The aim here is to find the strain along [110] under uniaxial stress at which the transverse strain of Cu2S (P4_32_12) reaches −0.33 % within 0.04 %, using r2SCAN calculations in the unnamed code. Runs are available at -1, -0.5, +0.5 and +1 % and at no other settings, which means the setting in question can only be one of these.

The search begins at +1 %, where the result is −0.40 %.

It is known that a crystal that is stretched in one direction usually shrinks across it. With the current value too low, this pointed the search toward +0.5 %, and the run there gave −0.21 %.

No available setting met the tolerance. The target −0.33 % lies between the results for +0.5 % and +1 %, which are neighbours among the settings, but neither came close enough. The nearer of the two is +1 %, at −0.40 %, and a straight line between the two results reaches the target at about +0.82 %.